Which biaxial strain in the (001) plane brings the in-plane stress of Zr2HfTi3N6 (Cm) to 15.8 GPa? We accept results within 2.0 GPa. Each run is done with VASP at the r2SCAN level. Runs are only possible at -3, -1.5, +1.5 and +3 %.

Run 1 is at -3 % and gives -20.7 GPa.

So far the result is too low. From physics, more stretching needs more tensile stress. The next setting is chosen on the side this points to. +1.5 % gives 8.3 GPa.

A linear estimate from the last two points puts the target near +2.7 %. We run +3 %, the closest setting. It gives 15.3 GPa.

That is within the tolerance of the target. The search ends here.